Among 11 crystals that contain tin, we look for one whose volume per atom comes to 27.80 Å³, with a tolerance of 0.60 Å³. We compute the volume per atom candidate by candidate, using PBE in VASP.

We already know the mean atomic mass of all candidates, as the following table shows.

```
candidate   structure  mean atomic mass (u)
Cd2SnSeS2        P3m1                  81.1
SnPbTe2        P4/mmm                 145.3
ZrSiSnC          Pmm2                  62.5
Si3Sn            Cmcm                  50.7
Si3Ge3Sn4        Imm2                  77.7
GeSn3O8            P3                  46.4
BaHf2SnO6        Amm2                  70.9
Cd2SnO4          Imma                  58.2
GeSn3TeS7         R3m                  65.1
Sn5Te3SeS        I4mm                 108.7
Si2Ge3Sn2C        R3m                  65.4
```

The choice follows a trend from earlier results. In crystals that contain tin, the volume per atom is mostly larger when the mean atomic mass is higher.

Our first calculation treats Sn5Te3SeS and gives a volume per atom of 30.79 Å³.

Because the result is too high, we move to a lower mean atomic mass and choose Cd2SnSeS2 (81.1 u). Its result is 28.50 Å³.

A linear estimate from the last two results points to a mean atomic mass of about 72.7 u. BaHf2SnO6 comes closest among those left, with 70.9 u, and gives 14.69 Å³.

Drawing a straight line through the last two points, we find the target at a mean atomic mass of roughly 80.6 u. We choose Si3Ge3Sn4, whose mean atomic mass of 77.7 u lies closest, and obtain 27.46 Å³.

The result falls within the tolerance, so this is the crystal the search is after.